I search for the biaxial strain in the (001) plane that brings the mean nearest-neighbour distance of SiO2 (rutile) to 1.731 Å ± 0.002 Å, calculating with non-SCC DFTB in DFTB+. The settings I can compute are limited to -1.5, 0, +1.5 and +3 %.

I start at 0 % and obtain 1.754 Å. My current result is too high, and stretching a crystal usually moves its atoms apart. I therefore chose -1.5 % and obtained 1.730 Å. This run, at -1.5 % with 1.730 Å, meets the target. I stop here after two runs.